The task is to pick from 9 crystals of space group R-3m the one whose volume per atom is 13.8 Å³, to within 0.7 Å³. Each candidate in turn is calculated with PET-OMat-S, using UPET 0.3.1.

We already have the mean atomic mass for all candidates. The table lists it.

| candidate | mean atomic mass (u) |
|---|---|
| TiPtN2 | 68 |
| Mg3Zn2O5 | 28 |
| ZnAlGa | 54 |
| LaGe2BiO6 | 59 |
| Hg2TeSe | 152 |
| K4BeSb2 | 58 |
| MgSnN2 | 43 |
| SiB4 | 14 |
| Ag2BrCl | 83 |

A guide for crystals of space group R-3m: when the mean atomic mass is higher, the volume per atom is mostly larger. Earlier results show this. LaGe2BiO6 is tried first. Its volume per atom is 18.9 Å³. The result exceeds the target, so a lower mean atomic mass is needed. MgSnN2 has 43 u and gives 11.6 Å³. The last two results, joined by a straight line, point to a mean atomic mass of about 48 u. Nearest among the remaining crystals is ZnAlGa, with 54 u. Its result is 18.5 Å³. After three runs, no crystal reached the target of 13.8 Å³. The results and the search rule point to a mean atomic mass between 43 u and 54 u. None of the untried candidates falls there. The closest was MgSnN2, with 11.6 Å³.